### Shear strain between [1-100] and [11-20] required for a target minimum direct gap in Al3GaO6 (R3)

This memo describes a search for the shear strain between [1-100] and [11-20] at which Al3GaO6 (R3) has a minimum direct gap of 4.52 eV, within 0.01 eV. Each run is a calculation with PBE in CP2K. Calculations can be run only at the following settings: 0, +2.25, +4.5 and +6.75 %.

A first run at 0 % gives 4.59 eV. The starting setting sat at the edge of what is available, and the value it produced is too high. That leaves only settings on one side. Running +4.5 % next gives 4.46 eV. Drawing a straight line through the last two results gives about +2.4 % for the target. The closest setting that can be run is +2.25 %. It gives 4.53 eV. The value falls within the tolerance of the target, which completes the search in three runs.